Identification of a crystal with a given density among crystals of space group Cmme

For 10 crystals of space group Cmme, the density is not yet known. The crystal that reaches 6.6 g/cm³, within 0.4 g/cm³, is located by calculating the candidates successively with PBE in VASP 6.6.1. The mean atomic mass is already known for each candidate and is listed below:

| candidate | mean atomic mass (u) |
|---|---|
| RbHg | 143.03 |
| TiTa | 114.41 |
| B | 10.81 |
| BF | 14.90 |
| Cu3Mo2 | 76.51 |
| AlC2 | 17.00 |
| BeH2 | 3.68 |
| Sn | 118.71 |
| TiW | 115.85 |
| BeS | 20.54 |

The choice follows a trend seen in earlier results for crystals of space group Cmme, in which a higher mean atomic mass mostly goes with a higher density.

The first calculation concerns BeH2, and the result is 0.6 g/cm³. Being too low, this result points to a crystal with a higher mean atomic mass. The choice falls on Cu3Mo2 (76.51 u), which yields 9.3 g/cm³. This is too high, so a crystal with a lower mean atomic mass is taken next: BeS, whose mean atomic mass is 20.54 u. It gives 1.3 g/cm³. The search ends without a match. From the results so far and the rule that guided the search, the wanted crystal should have a mean atomic mass between 20.54 u and 76.51 u. None of the untried candidates falls in that range. The closest result was that of Cu3Mo2, at 9.3 g/cm³.